# Matching a wanted mean nearest-neighbour distance for TiN (rock salt) by adjusting the biaxial strain in the (110) plane

For TiN (rock salt), which biaxial strain in the (110) plane brings the mean nearest-neighbour distance to 2.1483 Å, within 0.0020 Å? Each trial is an RPBE calculation in VASP. The available settings are -2, -1, 0, +1 and +2 %. There are no runs at any other setting.

At 0 %, the result is 2.1383 Å.

Current value: too low. The physics says that stretching a crystal usually moves its atoms apart, so the next setting is +1 %, and it yields 2.1428 Å.

On a straight line through the last two results, the target sits at about +2.2 %. At +2 %, the nearest setting, we get 2.1479 Å.

That meets the target of 2.1483 Å within the tolerance, which ends the search.